## Tuning the volume per atom of TaMoSe4 (P-6m2) through the strain along [11-20] under uniaxial stress

For TaMoSe4 (P-6m2), the volume per atom is to be brought to 20.657 Å³, within 0.020 Å³, by varying the strain along [11-20] under uniaxial stress. Calculations with PBE+D3(BJ) in VASP supply the values. No setting other than 0, +1, +2 and +3 % is available for a run.

A first calculation at 0 % yields 20.544 Å³. The value so far is too low. Since stretching a crystal usually gives it more volume, the next setting is +1 %. It gives 20.662 Å³.

With the target at 20.657 Å³, the result falls within the tolerance. The search therefore stops. Interpolation between the runs gives about +0.96 % for a value of exactly 20.657 Å³.